### Which of the sheets that contain aluminium has the wanted electron affinity

Target: an electron affinity of 2.677 eV, within 0.090 eV. Candidates: 12 sheets that contain aluminium. Each is calculated in turn with HSE06@PBE in GPAW. Before these calculations, all structures had been relaxed with PBE. The table below gives the band gap of every candidate. These values come from earlier calculations.

| candidate | band gap (eV) |
|---|---|
| AlInCdSe4 | 1.2 |
| AlAs | 2.1 |
| AlN | 4.0 |
| AlBN2 | 4.6 |
| Al6Se5S | 2.8 |
| Al3BN4 | 4.1 |
| AlP | 3.2 |
| Al3Se2S | 2.8 |
| AlInCdTe4 | 0.8 |
| Al2NCl | 3.4 |
| AlSb | 1.3 |
| AlB3N4 | 5.1 |

For sheets that contain aluminium, earlier results indicate that the electron affinity is mostly smaller where the band gap is larger. The search uses this to decide which candidate to try.

AlSb is calculated first. It gives 4.061 eV.

Above the target. A larger band gap is needed, so AlP comes next, with 3.2 eV. Its result is 2.660 eV.

This is the one that was looked for, with the target of 2.677 eV met.